# Tuning the volume per atom of NaS (P6_3/mmc) by pressure

Goal: find the pressure at which the volume per atom of NaS (P6_3/mmc) equals 19.977 Å³ to within 0.200 Å³. Method: optB88-vdW calculations in CP2K 2026.2. Runs can be done at 0, 2, 4 and 6 GPa, and at no other setting.

The first setting tried is 0 GPa, which gives 22.311 Å³. At this point the result is too high. It is known that pressure lowers the volume per atom. Applying this, the next setting is 2 GPa, and the run gives 20.961 Å³. A linear estimate from the last two runs puts the target near 3.5 GPa. We use the closest available setting, 4 GPa. It gives 19.962 Å³. This result is within the tolerance, and the search ends after three runs.